### The share of Se replaced by Ge that gives Cu2ZnSnSe4 (I-42m) a chosen distance to the site's neighbours

The search varies the share of Se replaced by Ge until the distance to the site's neighbours of Cu2ZnSnSe4 (I-42m) matches 2.453 Å within 0.001 Å, using PBEsol in the unnamed plane-wave code. Only the settings 0, 6.25, 12.5 and 25 % are available for this search.

The initial setting is 12.5 %, and the result is 2.463 Å.

Too high so far. Since one run cannot show the direction, the search tries 6.25 % next, which gives 2.459 Å.

The direction is right, the step too small. The next run, at 0 %, gives 2.453 Å.

The value falls within the tolerance of the target, which ends the search.